Searching crystals that contain gallium for a given band gap

Among 16 crystals that contain gallium, which one has a band gap of 1.370 eV to within 0.200 eV? I find out by calculating candidates one by one with r2SCAN, in VASP. The structures used here had been relaxed beforehand with PBE, not with the method of the calculations themselves. The mean atomic mass of each candidate is already known and is listed below.

| candidate | structure | mean atomic mass (u) |
|---|---|---|
| Al5GaN6 | Cm | 24 |
| AlGaAg2S4 | I-42m | 55 |
| AlGa4P5 | Cm | 46 |
| AlGaSe3 | R32 | 67 |
| Ga4SbAs5 | Cm | 78 |
| Y2GaPb2As | Amm2 | 123 |
| AlGa2SbAs2 | I-4m2 | 73 |
| Al4GaAs5 | R3m | 55 |
| AlGaO3 | R32 | 29 |
| AlGaPN | Pmc2_1 | 35 |
| Ga8Sb3As2P3 | P3m1 | 73 |
| Al2Ga3Sb2As3 | R3m | 73 |
| Al2Ga2Sb3As | Pm | 79 |
| AlGa5SbN5 | Cm | 47 |
| AlGaBSb3 | P3m1 | 79 |
| LaGaPd2Sb | P4/nmm | 109 |

Earlier results for crystals that contain gallium show that those with a higher mean atomic mass mostly have a smaller band gap, and I use this to guide the choice.

1. The first candidate is Al5GaN6, and its band gap comes out as 4.157 eV.
2. Too high. I therefore pick Ga4SbAs5, whose mean atomic mass is higher at 78 u, and obtain 0.000 eV.
3. The value falls short of the target. Next comes AlGaAg2S4, with a lower mean atomic mass of 55 u, and it gives 1.340 eV.

This crystal meets the target of 1.370 eV, so the search ends here.